I tried to determine the share of P replaced by N at which TaNbP2 (C2) reaches a volume per atom of 10.53 Å³, allowing a deviation of 0.20 Å³. All runs were done with LDA in SIESTA. My calculations are limited to the settings 0, 33.3, 66.7, 83.3 and 100 %.

My first run, at 0 %, gave 15.27 Å³.

The starting setting was already at the limit of the range, and the value was too high, so only one direction was left to search. The run with 33.3 % gave 13.75 Å³.

The value was getting closer but had not reached the target yet. I therefore tried 83.3 %, a bit further on, which gave 11.33 Å³.

From a linear estimate based on the last two runs, the target should be at about 100 %. I ran the closest available setting, 100 %, and got 10.50 Å³.

That is close enough to the target of 10.53 Å³, and the search ended after four runs.